We seek the pressure for which the calculated mean nearest-neighbour distance of CdHgSeS (R3m) equals 2.53 Å within 0.01 Å. All runs use PET-MAD-S 1.6 in UPET. For this question, the available settings are 0, 1, 2 and 4 GPa only.

A first calculation at 0 GPa gives 2.60 Å. So far the value is too high. It is known that pressure usually brings the atoms closer together. The search therefore moves to 1 GPa, with the result 2.58 Å. A straight line through the last two points puts the target near 3.5 GPa. We run at 4 GPa, the nearest available setting, and obtain 2.54 Å. The result lies within the tolerance of the target value, and the search stops after three runs.